Among 12 crystals that contain zirconium, we look for one whose maximum atomic spin moment equals 2.18 μB within 0.10 μB. VASP 6.6.1 calculates the maximum atomic spin moment at the PBE level for one candidate at a time. For each candidate, the mean nearest-neighbour distance is known from earlier calculations and appears in the following table.

```
candidate    structure  mean nearest-neighbour distance (Å)
Zr3Co3Si2Ge      P-62m                               2.5410
ZrCo3Si4          Pmm2                               2.3829
CaZrFe2O6          R32                               2.0043
Zr2GaFe3      P6_3/mmc                               2.6049
Zr3Mn8Al          P3m1                               2.5287
ZrTi2Cr2N5         R3m                               2.1189
ZrCrMo4N6         P3m1                               2.1564
BaSrZrRuO6          Cm                               2.1724
Ca2ZrFeO6        Fm-3m                               2.0648
ZrHfFe2Si2       P-62m                               2.5099
ZrCrO2             P-6                               2.1300
ZrCo3P2         P6/mmm                               2.3556
```

Earlier results for crystals that contain zirconium show that a larger mean nearest-neighbour distance mostly goes with a smaller maximum atomic spin moment. This guides the choice of the next candidate.

1. First, CaZrFe2O6 yields 3.71 μB.
2. That is too high, so the next candidate has a larger mean nearest-neighbour distance: ZrCo3Si4, at 2.3829 Å. It gives 0.25 μB.
3. A linear estimate places the target at about 2.1717 Å in mean nearest-neighbour distance, so we run BaSrZrRuO6, whose mean nearest-neighbour distance of 2.1724 Å is nearest. The result is 1.41 μB.
4. A straight line through the last two results puts the target at a mean nearest-neighbour distance of about 2.0327 Å. The closest remaining candidate is Ca2ZrFeO6, at 2.0648 Å, and it gives 1.68 μB.

The search ends without a match. The results so far and the search rule put the wanted crystal at a mean nearest-neighbour distance between 2.0043 Å and 2.0648 Å, but no untried candidate falls in that range. The closest result belongs to Ca2ZrFeO6, at 1.68 μB.